For Ta3Al5 (Pmmm), we search for the biaxial strain in the (001) plane that brings the in-plane stress to −1.91 GPa, accepting any result within 0.40 GPa. All runs use PET-OMat-S in UPET. Runs are available at -2, -1, +1 and +2 % and at no other settings.

At +2 %, the starting point, the calculation yields 3.36 GPa.

The value obtained so far is too high. Since more stretching needs more tensile stress, the next run uses +1 %, which gives 1.78 GPa.

A straight line through the last two runs reaches the target at about −1.3 %. The nearest available setting is −1 %, which gives −2.08 GPa.

This is within the tolerance, so the search is complete.